MoSe2 (P6_3/mmc): vary number of layers until the electron affinity is 4.078 eV (tolerance 0.010 eV). Calculated with PBE using GPAW. Crystal structures were relaxed with rev-vdW-DF2 before these calculations. Runs are available only at 1, 2, 3 and 4 layers.

The first calculation, at 1 layer, gives 3.807 eV. Result of the first run is below the target. That run already sat at the limit of the range, so the search can only move one way. 2 layers gives 3.957 eV. The last step helped but did not reach the target, so 4 layers is next. It gives 4.075 eV. The result is close enough to 4.078 eV. Search ends.